Finding the pressure that gives V6As5P (P-62m) a set density

At which pressure does the density of V6As5P (P-62m) come to 6.87 g/cm³, within 0.01 g/cm³? We find out with PBEsol in GPAW 26.7.0. The runs exist for 0, 1.5, 3 and 6 GPa, and for no other settings.

Run one uses 6 GPa and yields 7.07 g/cm³.

Physics points the way here: pressure raises the density. With the value too high, we pick 3 GPa. The result is 6.95 g/cm³.

The last two runs give a linear estimate of about 1.0 GPa. We choose 1.5 GPa, the closest setting, and find 6.88 g/cm³.

That is close enough to 6.87 g/cm³, and we stop here after three runs.